At what share of Y replaced by Lu does the lattice parameter a of YN (rock salt) come to 4.788 Å, within 0.020 Å? To answer this, we ran calculations with PBE in Quantum ESPRESSO at a sequence of settings. The set of settings we were able to run comprises 0, 25, 50 and 100 % and nothing else.

We began at 0 % and obtained 4.906 Å. Since the first result was too high and had come from a setting at the edge of the range, every remaining candidate lay on a single side of it. The search moved to 50 %, and this run gave 4.823 Å.

Because the last step was too short, we took the next one further in the same direction, to 100 %, and obtained 4.734 Å. The settings 50 % and 100 % are neighbours, and the target of 4.788 Å lies between their results, yet both miss it by more than the tolerance allows. The closest result came from 50 %, at 4.823 Å, and a linear interpolation suggests the target would be reached at about 70 %.

All of the runs described above appear in the next table, listed in the sequence in which they were made.

| share replaced (%) | a (Å) |
|---|---|
| 0 | 4.906 |
| 50 | 4.823 |
| 100 | 4.734 |